The task is to find which of 14 crystals of space group Fm-3m has a minimum direct gap of 6.21 eV, within 0.20 eV. The minimum direct gap is calculated for one candidate at a time, with r2SCAN in VASP. All structures had been relaxed with PBE before the properties were calculated with a different method. Each candidate's mean atomic mass is known already. These values are listed below.

<table>
<tr><th>candidate</th><th>mean atomic mass (u)</th></tr>
<tr><td>TaPb2AsO6</td><td>76.6</td></tr>
<tr><td>KPb2IO6</td><td>67.6</td></tr>
<tr><td>Sr2HfSnO6</td><td>56.8</td></tr>
<tr><td>Cs3PBr6</td><td>90.9</td></tr>
<tr><td>KHf2BiO6</td><td>70.1</td></tr>
<tr><td>Rb2SnBr6</td><td>85.5</td></tr>
<tr><td>Rb2SnI6</td><td>116.8</td></tr>
<tr><td>Ca6SnPbO2</td><td>59.8</td></tr>
<tr><td>Rb2SnCl6</td><td>55.8</td></tr>
<tr><td>Ba2YTaO6</td><td>64.1</td></tr>
<tr><td>K2SnBr6</td><td>75.1</td></tr>
<tr><td>Tl3BiF6</td><td>93.6</td></tr>
<tr><td>Cs2InAgBr6</td><td>96.8</td></tr>
<tr><td>Cs2NaInF6</td><td>51.8</td></tr>
</table>

To decide which candidate to try, we rely on earlier results for crystals of space group Fm-3m, in which those with a higher mean atomic mass mostly have a smaller minimum direct gap.

Beginning with TaPb2AsO6, we find a minimum direct gap of 1.43 eV. That is too low, so the next candidate should have a lower mean atomic mass: Cs2NaInF6, with 51.8 u, which gives 6.14 eV. The search is thus finished after two runs, since this crystal is the one we set out to find.